## Finding the strain along [11-20] under uniaxial stress that gives La2O3 (P-3m1) the wanted volume per atom

We want to find the strain along [11-20] under uniaxial stress at which La2O3 (P-3m1) has a volume per atom of 16.005 Å³, within 0.004 Å³. The runs are done with PBEsol in Quantum ESPRESSO 7.5. Keep in mind that calculations are available only at -2, -1, 0, +1 and +2 %, so the answer has to be one of these settings.

We start at +2 % and obtain 16.066 Å³.

So far the result is too high. Recall that stretching a crystal usually gives it more volume. Following that, we try 0 % next and obtain 16.006 Å³.

The target is met within the tolerance, and the search is complete.